Search among 10 crystals of three elements for a density of 4.6 g/cm³, tolerance 0.1 g/cm³. Each candidate run separately with SevenNet-0+D3(BJ) in SevenNet.

Table of candidates with their known mean atomic mass:

<table>
<tr><th>candidate</th><th>structure</th><th>mean atomic mass (u)</th></tr>
<tr><td>BiTeCl</td><td>P6_3mc</td><td>124.01</td></tr>
<tr><td>TiSnO4</td><td>Cmmm</td><td>38.43</td></tr>
<tr><td>MgZn2S3</td><td>C222</td><td>41.87</td></tr>
<tr><td>Cs3TeF</td><td>Pm-3m</td><td>109.07</td></tr>
<tr><td>Li2AgF3</td><td>C2/m</td><td>29.79</td></tr>
<tr><td>BaZrO3</td><td>cubic perovskite</td><td>55.31</td></tr>
<tr><td>Ga4Sb3P</td><td>P-4m2</td><td>84.39</td></tr>
<tr><td>ZnCdSe2</td><td>P3m1</td><td>83.93</td></tr>
<tr><td>Mg2SiO4</td><td>Pnma</td><td>20.10</td></tr>
<tr><td>Si2GeN4</td><td>Cc</td><td>26.40</td></tr>
</table>

Among crystals of three elements, earlier results link a higher mean atomic mass to a higher density in most cases. The choice follows this.

First calculation, TiSnO4: 5.6 g/cm³.

Over target, so lower mean atomic mass next. Candidate Mg2SiO4, mean atomic mass 20.10 u. Result: 3.2 g/cm³.

Linear estimate for mean atomic mass: 30.79 u. Li2AgF3 is closest among those left, with 29.79 u. Value 4.6 g/cm³.

The crystal we looked for is found. The search ends.